The aim is to find the biaxial strain in the (0001) plane that brings the density of GaSe (P-6m2) to 4.806 g/cm³ within 0.010 g/cm³, using SevenNet-0+D3(BJ) calculations performed in SevenNet. The available runs are restricted to the settings 0, +1.2, +2.4 and +3.6 %.

A first calculation at 0 % gives 4.979 g/cm³.
It is known that stretching a crystal usually lowers its density. With the present value too high, the appropriate next setting is +2.4 %, and it gives 4.809 g/cm³.
The value is within the tolerance of the target, so the search stops here, after two runs in total.